A crystal with a chosen net spin moment per atom among films that contain manganese

Among 9 films that contain manganese, we search for a net spin moment per atom of 1.100 μB, with a tolerance of 0.040 μB. The net spin moment per atom is calculated for one candidate after another, with PBEsol in FLEUR. The relaxation of the structures was done beforehand, with LDA. We already have the density of states near the Fermi level for each candidate from earlier calculations. Here they are.

```
candidate       crystal structure                     film  DOS within 0.2 eV of the Fermi level (states/eV per atom)
MnZnSe2(001)                    –  10 Å, Zn at the surface                                                       0.39
Mn5Ga3Sn2(110)                  –   9 Å, Sn at the surface                                                       0.54
Mn5Al2Ga3(110)                  –   9 Å, Al at the surface                                                       0.65
MnZn2Ni(110)               P4/mmm                    7.4 Å                                                       0.68
Mn5Ga3Pt2(110)                  –   9 Å, Pt at the surface                                                       0.65
MnFeSe2(001)                    –  10 Å, Fe at the surface                                                       1.15
MnSe(001)                       –  10 Å, Mn at the surface                                                       0.75
MnFe2Ni(110)               P4/mmm                    3.4 Å                                                       1.35
MnGa(110)                       –   9 Å, Ga at the surface                                                       0.66
```

Earlier results for films that contain manganese show a trend. Those with a higher density of states near the Fermi level mostly have a larger net spin moment per atom. I used this to choose the next candidate.

The first candidate is MnGa(110). Its net spin moment per atom comes out as 1.205 μB. This is too high. So we pick a crystal with a lower density of states near the Fermi level: Mn5Al2Ga3(110), with 0.65 states/eV per atom. It gives 1.184 μB. Since the result is too high, we look for a lower density of states near the Fermi level. Mn5Ga3Sn2(110) has 0.54 states/eV per atom. Its result is 1.242 μB. The result for Mn5Ga3Sn2(110) moved away from the target. This goes against the rule of thumb. So density of states near the Fermi level is not all that counts. We continue the search. Since the result is too high, we look for a lower density of states near the Fermi level. MnZnSe2(001) has 0.39 states/eV per atom. Its result is 1.074 μB. The value is close enough to 1.100 μB. This crystal is the answer.